The ionisation energy of films with (001) faces and a search for a set value

Among 11 films with (001) faces, we look for one with an ionisation energy of 6.14 eV, to within 0.10 eV. Candidates are calculated one after another with LDA in CP2K. The crystal structures had been relaxed with PBEsol before these calculations.

The band gap of every candidate is already known from earlier calculations. The table lists these values.

| candidate | crystal structure | film | band gap (eV) |
|---|---|---|---|
| SiGe(001) | C2/m | 20.1 Å, H-capped | 0.758 |
| K2MnF4(001) | I4/mmm | 19.7 Å | 1.029 |
| Al2Ga2SiO8(001) | C2/m | 22.3 Å | 1.732 |
| CaMgO4(001) | P2_1/c | 10.3 Å | 3.050 |
| Ge(001) | P4_32_12 | 7.0 Å, H-capped | 1.529 |
| SnTe(001) | rock salt | 9.4 Å | 0.230 |
| PbGeO3(001) | C2/m | 13.4 Å | 1.243 |
| ZrO2(001) | P2_1/c | 10.4 Å | 3.398 |
| SiGeO4(001) | P2_1 | 14.0 Å | 2.567 |
| Ga2AsP(001) | C2/m | 6.7 Å | 0.550 |
| YCrO3(001) | Pnma | 5.2 Å | 0.437 |

Guide for the search: in earlier results for films with (001) faces, a larger band gap mostly came with a higher ionisation energy.

1. Starting with SiGeO4(001), the ionisation energy comes out as 8.20 eV.
2. This is too high, so the next candidate has a smaller band gap: SiGe(001), at 0.758 eV. It gives 4.30 eV.
3. A straight line through the last two points reaches the target at a band gap near 1.611 eV. Closest among the rest is Ge(001), with 1.529 eV, giving 4.85 eV.
4. The value falls short of the target. A crystal with a larger band gap is next, Al2Ga2SiO8(001) with 1.732 eV, and it gives 7.01 eV.

Outcome of the search: no crystal found. The guiding rule, applied to the data collected, narrows the band gap of the wanted crystal to the range from 1.529 eV to 1.732 eV. No candidate left untried has a band gap inside it. Closest so far: Al2Ga2SiO8(001), at 7.01 eV.